## Finding a given minimum direct gap among crystals of space group Cm

The aim is to identify, among 13 crystals of space group Cm, a crystal with a minimum direct gap of 1.4 eV within 0.2 eV, calculating the minimum direct gap of one candidate after another with PBEsol in VASP. Earlier calculations give the volume per atom of each candidate, as listed in the table below.

| candidate | volume per atom (Å³) |
|---|---|
| AlGaIn2N4 | 13.08 |
| Ga5InAs6 | 23.58 |
| MgZn2SnO4 | 13.07 |
| Sc2TiSnO7 | 13.72 |
| Li2HgSiTeSe3 | 24.96 |
| Al2GaB2N5 | 8.64 |
| ZrGePb2N4 | 16.22 |
| GaB3P4 | 13.44 |
| Al2GaIn2As5 | 24.82 |
| ZnCd3HgSe5 | 27.11 |
| Al2GaIn2Sb5 | 31.18 |
| Cd7HgS8 | 24.91 |
| LaLu5Al2O12 | 12.70 |

Earlier results for crystals of space group Cm show that those with a larger volume per atom mostly have a smaller minimum direct gap, and this guides the choice of candidates.

The first candidate is GaB3P4, with a calculated minimum direct gap of 0.7 eV. As the result is too low, the search moves to a smaller volume per atom and takes LaLu5Al2O12 (12.70 Å³), which comes out at 4.0 eV. That is too high, so a crystal with a larger volume per atom is chosen next: AlGaIn2N4, whose volume per atom is 13.08 Å³. It gives 0.8 eV. To bring the result up, a crystal with a smaller volume per atom is needed, and MgZn2SnO4, with a volume per atom of 13.07 Å³, gives 1.3 eV. This result lies within the tolerance, and the crystal is the one sought.